To identify the biaxial strain in the (110) plane giving a volume per atom of 14.80 Å³ (tolerance 0.03 Å³) for Ba2Hf3PbO9 (P4/mmm), we performed PET-OMat-S calculations in UPET at several settings. Runs are available at -1.5, -0.75, 0, +0.75 and +1.5 % and at no other settings.

We began at 0 %, which yields 14.66 Å³.

Because stretching a crystal usually gives it more volume, a result that is too low points towards +0.75 %. The calculation at that setting gives 14.81 Å³. With the target of 14.80 Å³ now matched within the tolerance, the search ends after two runs.